This search looks for a crystal with a mean nearest-neighbour distance of 2.71 Å, within 0.02 Å, among 11 crystals that contain chromium. The mean nearest-neighbour distance is calculated with PET-OMat-S in UPET, one candidate at a time. The following table lists the mean atomic mass of the candidates, which is already known.

```
candidate           mean atomic mass (u)
Ta2Nb2CrN5 (P-6m2)                 66.97
Ti3Cr2MoN6 (P-6)                   35.63
NbCrC2 (P-6m2)                     42.23
Ti3CrN4 (P-6m2)                    31.45
CrAgSnS4 (P2/m)                    58.12
CrAuS2 (P-3m1)                     78.27
BaCrTeS (Pmm2)                     87.25
CrFeCo2P2 (P-62m)                  47.94
V3Cr3Ga2 (Pmm2)                    56.03
ZrCr2CN2 (I4mm)                    39.21
CrPdO2 (R-3m)                      47.60
```

Earlier results for crystals that contain chromium show that those with a higher mean atomic mass mostly have a larger mean nearest-neighbour distance. This guides the choice of candidates.

The first candidate is CrFeCo2P2. Its mean nearest-neighbour distance comes out as 2.23 Å. Since the value is too low, the next crystal needs a higher mean atomic mass. BaCrTeS has a mean atomic mass of 87.25 u. Its calculated value is 2.72 Å. The sought crystal has been found. No further candidates are checked.